# Films that contain sodium: looking for a given ionisation energy

The task is to find which of 10 films that contain sodium has an ionisation energy of 3.98 eV, within 0.20 eV. We calculate the ionisation energy for one candidate at a time with HSE06@PBE in GPAW 26.7.0. The geometries come from an earlier relaxation with PBE.

The table below lists the band gap of each candidate, taken from earlier calculations.

```
candidate       crystal structure                     film  band gap (eV)
NaSb(001)                  P2_1/c                    5.6 Å           1.67
Na4ZrCO6(100)                  C2                   14.0 Å           4.39
RbNaHI(110)                  P4mm                    9.2 Å           4.06
NaLiCl2O8(010)               Amm2                   10.2 Å           7.39
Na2LiF3(10-10)              P-3m1                    5.5 Å           7.81
KNa2I3(001)                     –  11 Å, Na at the surface           4.24
Na4H3F(110)                P4/mmm                   12.0 Å           4.34
Na2Se(110)           antifluorite                   14.5 Å           2.78
NaCl(110)               rock salt                    8.1 Å           5.60
Na3AsS4(001)              P-42_1c                    7.2 Å           3.30
```

The choice is guided by what earlier results show for films that contain sodium: where the band gap is larger, the ionisation energy is mostly higher as well.

1. The search begins with KNa2I3(001). Its ionisation energy is 6.78 eV.
2. Too high. We pick NaSb(001), whose band gap is smaller at 1.67 eV, and obtain 3.94 eV.

This crystal meets the target of 3.98 eV within the tolerance, so we stop after two runs.